# Pt2Ir (Immm): the work function as a function of the thickness of a film with (001) faces

This search looks for the thickness of a film with (001) faces at which the work function of Pt2Ir (Immm) equals 5.343 eV, with a tolerance of 0.006 eV. The calculations are done with PBE in VASP 6.6.1. No setting other than 4.2, 8.3, 12.5 and 16.7 Å is available for a run.

The search begins at 4.2 Å, which gives 5.462 eV. A value too high at the extreme setting leaves settings on one side only. Of these, 12.5 Å comes next. Its result is 5.386 eV. The target has not yet been reached in this direction, so 16.7 Å, further along, is tried next and gives 5.342 eV. This meets the tolerance. The search is complete.

Below, the same runs appear in tabular form, earliest first.

| thickness (Å) | work function (eV) |
|---|---|
| 4.2 | 5.462 |
| 12.5 | 5.386 |
| 16.7 | 5.342 |